At which pressure does the maximum zone-centre phonon frequency without LO shift of AlGaSbAs (R3m) reach 319 cm⁻¹, within 1 cm⁻¹? PBE calculations in VASP answer this. Calculations are available only at the following settings: 0, 1, 2 and 3 GPa.

At 0 GPa, the first run yields 311 cm⁻¹.

Since the first run sat at the edge of the available settings and fell short, the next run uses 1 GPa from the remaining side. The result is 318 cm⁻¹.

The value falls inside the tolerance around the target, 319 cm⁻¹, and the search ends.